### Which biaxial strain in the (0001) plane gives Ga2Ge3Te6 (R3m) the wanted density

Using SIESTA 5.4.2 with vdW-DF-cx, we vary the biaxial strain in the (0001) plane for Ga2Ge3Te6 (R3m) until its density comes to 6.241 g/cm³, within 0.010 g/cm³. Only the settings -2, -1, 0, +1 and +2 % can be computed, and the search is restricted to them.

We start at 0 % and obtain 6.142 g/cm³.

So far the result is too low. It is known that stretching a crystal usually lowers its density. This points to -2 % as the next setting, which yields 6.246 g/cm³.

The result is close enough to 6.241 g/cm³, and no further runs are needed.

The runs suggest that exactly 6.241 g/cm³ corresponds to about -1.90 %.